# Screening of crystals that contain gallium for a target value of volume per atom

For 15 crystals that contain gallium, the task is to find one whose volume per atom equals 28.911 Å³ within 0.700 Å³, by calculating the volume per atom of single candidates in VASP 6.6.1 with PBEsol.

Known values of the mean atomic mass for all candidates are given in the following table.

```json
[
  {"candidate": "Ga2InSbAsP", "structure": "Pmn2_1", "mean atomic mass (u)": 80.32},
  {"candidate": "CaGa2", "structure": "cubic Laves", "mean atomic mass (u)": 59.84},
  {"candidate": "GaSb11", "structure": "Cm", "mean atomic mass (u)": 117.42},
  {"candidate": "ScAlGa2N4", "structure": "R3m", "mean atomic mass (u)": 33.43},
  {"candidate": "Ga4PN3", "structure": "P-43m", "mean atomic mass (u)": 43.99},
  {"candidate": "Al2GaIn2As2P3", "structure": "Pm", "mean atomic mass (u)": 59.61},
  {"candidate": "YAl4GaN6", "structure": "Cm", "mean atomic mass (u)": 29.22},
  {"candidate": "Cs2LiGaCl6", "structure": "Fm-3m", "mean atomic mass (u)": 55.52},
  {"candidate": "Ga2InAsN2", "structure": "Cm", "mean atomic mass (u)": 59.53},
  {"candidate": "Ga2In2Sb3P", "structure": "Fmm2", "mean atomic mass (u)": 95.67},
  {"candidate": "GaBTeO2", "structure": "Cc", "mean atomic mass (u)": 48.03},
  {"candidate": "Sc2Al2GaP5", "structure": "Imm2", "mean atomic mass (u)": 36.85},
  {"candidate": "Ga7SbAs6", "structure": "I-4m2", "mean atomic mass (u)": 75.67},
  {"candidate": "Ga2In3P5", "structure": "C2", "mean atomic mass (u)": 63.88},
  {"candidate": "Al2GaBiO6", "structure": "Pm", "mean atomic mass (u)": 42.87}
]
```

In earlier results for crystals that contain gallium, the mean atomic mass and the volume per atom mostly rise together: a higher mean atomic mass goes with a larger volume per atom. This trend is used in selecting the next candidate.

Starting with Ga4PN3, a value of 13.329 Å³ was obtained.

Being below the target, the result points to a higher mean atomic mass. For Ga2In2Sb3P (mean atomic mass 95.67 u), the calculation gave 29.058 Å³.

This crystal reproduces 28.911 Å³ within the tolerance and is therefore the one that was looked for.